From 13 crystals of space group P3m1 that contain nitrogen, a crystal with an elastic constant C13 of 81 GPa, within 2 GPa, is to be found. Candidates are calculated singly with PET-MAD-S 1.6+D3(BJ) in UPET.

Earlier calculations give the following values of formation energy for the candidates.

| candidate | formation energy (eV/atom) |
|---|---|
| Al2PN | -0.86 |
| GaAlN2 | -1.20 |
| GaInAsN | -0.17 |
| InBPN | -0.28 |
| YScAlN3 | -1.82 |
| Al2InP2N | -0.39 |
| AlGaInN3 | -0.76 |
| Al2BP2N | -0.60 |
| GaBPN | -0.55 |
| AlBPN | -0.88 |
| AlGa2N3 | -1.04 |
| Zn2NCl | -0.48 |
| ScGaInN3 | -0.83 |

For crystals of space group P3m1 that contain nitrogen, earlier calculations indicate that the elastic constant C13 is mostly lower where the formation energy is higher. Candidates are selected with this in mind.

The search starts with GaAlN2, for which 99 GPa is obtained. Since the value is too high, AlBPN is calculated next for its higher formation energy of -0.88 eV/atom. The result is 55 GPa. A straight line through the last two points meets the target at a formation energy of about -1.07 eV/atom. The nearest remaining crystal is AlGa2N3 (-1.04 eV/atom), which gives 83 GPa. The crystal sought is thus identified after three runs.